Which biaxial strain in the (001) plane gives TiAlPt2 (P4/mmm) a Sommerfeld coefficient of 2.175 mJ/(K²·mol of atoms)? We accept any result within 0.040 mJ/(K²·mol of atoms). To find out, we run PBEsol+DMFT calculations in w2dynamics. Before these calculations, the structures were relaxed. The method used for that step was r2SCAN. The calculations assume a paramagnet at 600 K. Keep in mind that only a few settings are available. They are -3, -2, -1 and 0 %.

Let us start with −1 %. The result is 1.762 mJ/(K²·mol of atoms).

The target is higher than this. With only one run, the direction is unknown. So we also calculate at −3 %, which yields 1.435 mJ/(K²·mol of atoms).

The last step went the wrong way. So we move to the other side, to 0 %. It gives 2.160 mJ/(K²·mol of atoms).

We are done. The run at 0 % gives 2.160 mJ/(K²·mol of atoms), close enough to 2.175 mJ/(K²·mol of atoms). In total we needed three runs.